## Finding the pressure at which NiSb (NiAs type) reaches a target lattice parameter c

For NiSb (NiAs type), where does the lattice parameter c hit 4.993 Å, to within 0.010 Å, as we vary the pressure? We find out with LDA in SIESTA 5.4.2. Now, runs can be done at 0, 5, 10, 15 and 20 GPa, but not at any other setting.

We start at 0 GPa, which gives 5.050 Å. What we have so far is too high. Physics helps here: pressure usually shortens the lattice parameters. Following that, the next setting is 5 GPa, and it gives 4.990 Å. That result is within the tolerance, and the search ends. For exactly 4.993 Å, interpolation between the runs gives about 4.75 GPa.